Calculations at the PBEsol level with Quantum ESPRESSO were used to find the biaxial strain in the (001) plane for which the effective electron mass of YTaO4 (P2_1) equals 1.316 mₑ to within 0.003 mₑ. No runs are possible at settings other than 0, +0.8, +1.6 and +2.4 %.

The search was started at 0 %, where 1.396 mₑ was found. The first run sat at the edge of the available settings and exceeded the target. The search therefore moved inward to +0.8 %, where the result was 1.350 mₑ. A linear estimate from the previous two runs suggests +1.39 %. Accordingly, +1.6 % was chosen as the nearest available setting, yielding 1.325 mₑ. The result moved toward the target without reaching it. A run at +2.4 %, further in the same direction, gave 1.310 mₑ. Although the target of 1.316 mₑ is bracketed by the results for the neighbouring settings +1.6 % and +2.4 %, both deviate from it by more than the tolerance. The best agreement is found for +2.4 %, with 1.310 mₑ. By linear interpolation, the target would be reached at roughly +2.08 %.